## Which of the crystals that contain scandium has the wanted band gap

Out of 11 crystals that contain scandium, we want the one with a band gap of 3.29 eV, within 0.20 eV. Calculations use r2SCAN in GPAW and treat one candidate at a time.

The formation energy of every candidate is already known from previous calculations. The values are collected here:

```
candidate,structure,formation energy (eV/atom)
ScInCd2O5,P6_3/mmc,-2.000
Sc3InO6,Pm,-3.205
LuYSc2Ta4O16,C2,-3.475
Sc4AsP3,Pm-3m,-1.693
ScTaO4,P-1,-3.465
Sc4AsN3,Cm,-1.632
ScInO3,R3c,-2.811
Y3ScIn2N6,Pmmm,-1.279
Sc2NbPb4BiO12,Pmm2,-2.135
Y2Sc2InN5,Immm,-1.597
Sc3Cu,Cu3Au type,0.046
```

Previous results for crystals that contain scandium indicate that the band gap is mostly smaller when the formation energy is higher. That helps us choose among the candidates. For Y2Sc2InN5, the first crystal we calculate, the band gap is 1.03 eV. The result is below target, so Sc3InO6, with a lower formation energy of -3.205 eV/atom, is next. It gives 3.32 eV. We have found the crystal we were looking for, after two runs.